**Selecting one of the crystals of space group R-3 by its minimum direct gap**

Which of 11 crystals of space group R-3 has a minimum direct gap of 7.67 eV, within 0.10 eV? The minimum direct gap is calculated for one candidate at a time with HSE06 in VASP. The structures were not relaxed with the method used here. They were relaxed with r2SCAN first.

The mean atomic mass of each candidate is listed below. These values are already known.

| candidate | mean atomic mass (u) |
|---|---|
| Li3SbS3 | 34.11 |
| LuScB2S6 | 43.39 |
| TiZnBr6 | 74.08 |
| La2TiPbO6 | 62.89 |
| MgSnSe3 | 75.99 |
| ZnGeO3 | 37.20 |
| NaNbO3 | 32.78 |
| KNbO3 | 36.00 |
| La2O3 | 65.16 |
| LiNbO3 | 29.57 |
| CaMgC2O6 | 18.44 |

The candidates are crystals of space group R-3. In earlier results for such crystals, a higher mean atomic mass mostly went with a smaller minimum direct gap. This rule guides the search. La2TiPbO6 goes first and gives 3.23 eV. That is too low. The next candidate has a lower mean atomic mass. It is CaMgC2O6, at 18.44 u, and it gives 7.68 eV. Its value meets the target of 7.67 eV. This is the crystal that was looked for.